**Solving for the share of O replaced by N at which BaHf2PbO6 (Pmm2) reaches a target lattice parameter b**

We seek the share of O replaced by N at which BaHf2PbO6 (Pmm2) has a lattice parameter b of 8.411 Å, within 0.010 Å. The calculations use r2SCAN in VASP. We can run the calculation at 0, 4.17, 8.33 and 16.67 %, and at no other setting.

The search begins at 16.67 %. This gives 8.570 Å. An extreme setting was tried first. The value there is too high. Only one direction is left open. Setting 4.17 % is run next. It yields 8.350 Å. The linear estimate from the last two runs is about 7.6 %. We run the nearest setting, 8.33 %. The result is 8.407 Å. This is close enough. The search is complete after three runs.